### Strain normal to the plane of Si5Sn (I-4m2) as a function of biaxial strain in the (001) plane

At which biaxial strain in the (001) plane does the strain normal to the plane of Si5Sn (I-4m2) come to -2.384 %, within 0.200 %? Calculations with r2SCAN in VASP are used to answer this. Results can be obtained for -3, -1.5, +1.5 and +3 %, and for no setting in between or beyond.

A first run at -1.5 % yields 1.132 %.

The last result is too high. Given that a crystal that is stretched in a plane usually gets thinner across it, the search moves to +3 %. This setting yields -2.307 %.

This meets the target within the tolerance. The search ends after two runs.